A mean nearest-neighbour distance of 1.570 Å, within 0.001 Å, is targeted for BN (zinc blende) by varying the strain along [001] under uniaxial stress. All runs were made in the unnamed plane-wave code with r2SCAN. Runs can only be performed at the following settings: -1, 0, +1 and +2 %.

The initial run was done at 0 % and yields 1.563 Å. The value so far is too low. Since stretching a crystal usually moves its atoms apart, the next run uses +1 %, which gives 1.567 Å. The linear estimate based on the last two points is about +1.8 %. Since +2 % is the nearest setting that can be used, it was run next and yields 1.570 Å. With this, the tolerance is satisfied and the search was stopped.

For reference, the complete set of runs is given below, in the order in which they were performed.

| strain (%) | mean nearest-neighbour distance (Å) |
|---|---|
| 0 | 1.563 |
| 1 | 1.567 |
| 2 | 1.570 |